### Finding the thickness of a film with (10-10) faces that gives ZnTe (wurtzite) a chosen band gap

My aim was to find the thickness of a film with (10-10) faces for which the band gap of ZnTe (wurtzite) comes to 1.778 eV with an accuracy of 0.030 eV. I did this with PBEsol in Quantum ESPRESSO 7.5. My calculations are limited to the settings 3.7, 7.4, 11.1 and 14.8 Å.

My first run, at 14.8 Å, gave 1.596 eV.

Since I had started at one end of the range and the result was too low, I could only move in one direction. I chose 7.4 Å next, and it gave 1.778 eV. So the answer is 7.4 Å, where the value is 1.778 eV. This took two runs.